For PbF2 (P2_12_12_1) we set out to find the shear strain between [100] and [010] at which its minimum direct gap reaches 4.129 eV, within 0.006 eV, by calculation with PBEsol in GPAW. Only the settings 0, +2.25, +4.5 and +6.75 % were available for runs, and no values between them have been computed.

A first run at 0 % yielded 4.203 eV. Since the first result was too high and had come from a setting at the edge of the range, every remaining candidate lay on a single side of it. The search moved to +2.25 %, and this run gave 4.172 eV.

From a linear estimate based on the last two runs we expected the target at about +5.4 %, so we ran at +4.5 %, the closest setting available, and obtained 4.131 eV. The result matches the target of 4.129 eV within the tolerance, and with three runs made the search was finished.

The runs discussed in this report are summarised below, arranged in the order in which they were performed.

| strain (%) | minimum direct gap (eV) |
|---|---|
| 0 | 4.203 |
| 2.25 | 4.172 |
| 4.5 | 4.131 |